This section determines the biaxial strain in the (0001) plane at which BaZrNi10 (P6/mmm) attains a mean nearest-neighbour distance of 2.4884 Å, within 0.0007 Å, using PBE calculations carried out in VASP. Calculations are available at -2, -1, 0, +1 and +2 % and at no other settings.

We begin at 0 %, where the calculation yields 2.4917 Å. With the current result too high, the next step follows from the fact that stretching a crystal usually moves its atoms apart. That step is -1 %, and its value is 2.4884 Å. That is close enough to the target of 2.4884 Å, so no further run is needed.